At which biaxial strain in the (0001) plane does the volume per atom of AlInAsP (R3m) reach 25.673 Å³, within 0.060 Å³? Calculations with PET-OMat-S in UPET answer this. Only the values 0, +1, +2 and +3 % can be sampled in the calculations.

We start at 0 %. The result is 24.908 Å³.

The value is too low at this point. We moved to +2 %, since stretching a crystal usually gives it more volume. The new value is 25.642 Å³. The result is within the tolerance, so the search stops. In total we made two runs.